Runs with PBE+D3(BJ) in VASP are made on 8 crystals of space group R3m, one candidate at a time, to find one with a minimum direct gap of 0.93 eV to within 0.04 eV. From earlier work, the mean nearest-neighbour distance of each candidate is as follows.

```
candidate,mean nearest-neighbour distance (Å)
AgAsNF,2.22
AlInCdS4,2.38
BiSb3S6,2.72
Bi2Te2S,2.97
ScSbTe3,2.92
Sc2HgTe2S2,2.62
MoAsF,2.31
Bi2Sb2Se3S3,2.78
```

Earlier results for crystals of space group R3m show that those with a larger mean nearest-neighbour distance mostly have a smaller minimum direct gap, which guides the choice here.

We begin with AgAsNF. Its minimum direct gap is calculated as 1.43 eV.

Too high. Moving to a larger mean nearest-neighbour distance, we try Sc2HgTe2S2 (2.62 Å), which gives 0.79 eV.

The value falls short, so we pick AlInCdS4, with a smaller mean nearest-neighbour distance of 2.38 Å. Result: 0.87 eV.

Since that is too low, MoAsF is run next for its smaller mean nearest-neighbour distance (2.31 Å). It gives 1.30 eV.

No match found over four runs. The search rule, taken with the results to date, points to a mean nearest-neighbour distance between 2.31 Å and 2.38 Å for the crystal we are after. None of the candidates not yet tried lies in that interval. The closest was AlInCdS4, at 0.87 eV.